### Finding the pressure that gives Y (hcp) the c-axis Drude plasma energy we want

Here is how I looked for the pressure that brings the c-axis Drude plasma energy of Y (hcp) to 5.597 eV, within 0.030 eV. All runs used PBEsol in the unnamed code. For the setting itself, the options are limited to 0, 1.5, 3 and 4.5 GPa.

First I tried 1.5 GPa and got 5.404 eV.
It came out too low. To find out which way to go, I ran 0 GPa as well and got 5.222 eV.
A straight line through the last two runs reaches the target at about 3.1 GPa. The nearest setting available is 3 GPa, which gave 5.593 eV.
Since that falls inside the tolerance, no further runs were needed. In total it took three runs.

All of the runs above are collected here in the order I ran them.

| pressure (GPa) | c-axis Drude plasma energy (eV) |
|---|---|
| 1.5 | 5.404 |
| 0 | 5.222 |
| 3 | 5.593 |